Finding the biaxial strain in the (010) plane at which Al2GaInSbAsP2 (Cm) reaches a target mean nearest-neighbour distance

To find the biaxial strain in the (010) plane at which the mean nearest-neighbour distance of Al2GaInSbAsP2 (Cm) is 2.430 Å, within 0.002 Å, I ran a series of calculations with PBEsol in VASP. Bear in mind that the calculations can be set up at -3, -2, -1 and 0 % and at no other settings.

The first run, at 0 %, gave 2.462 Å. Since the value was too high and stretching a crystal usually moves its atoms apart, the sensible next step was -1 %. It gave 2.452 Å. From a linear estimate based on the last two runs, the target should lie near -3.2 %, so I went to the nearest available setting, -3 %, and got 2.430 Å. Since this lies within the tolerance, the search was complete after three runs.

All of the runs described so far are listed below, from first to last.

| strain (%) | mean nearest-neighbour distance (Å) |
|---|---|
| 0 | 2.462 |
| -1 | 2.452 |
| -3 | 2.430 |